SiC (P3m1): adjusting strain along [11-20] under uniaxial stress to reach a target uniaxial stress

The aim is to find the strain along [11-20] under uniaxial stress at which SiC (P3m1) has a uniaxial stress of -10.97 GPa, to within 2.00 GPa. The runs use HSE06 in the unnamed plane-wave code. We can only run the calculations at -3, -1.5, +1.5 and +3 %.

Run one is at +3 %. It gives 13.83 GPa.

The current value is too high. From physics, more stretching needs more tensile stress. That points us to -1.5 %, and the run gives -7.75 GPa.

We keep going in the same direction, to -3 %, since the last step did not go far enough. The result is -16.11 GPa.

Between the neighbouring settings -3 % and -1.5 % lies the target of -10.97 GPa, and neither result is within the tolerance. The nearest is -1.5 %, at -7.75 GPa. Linear interpolation between the two results places the target at roughly -2.1 %.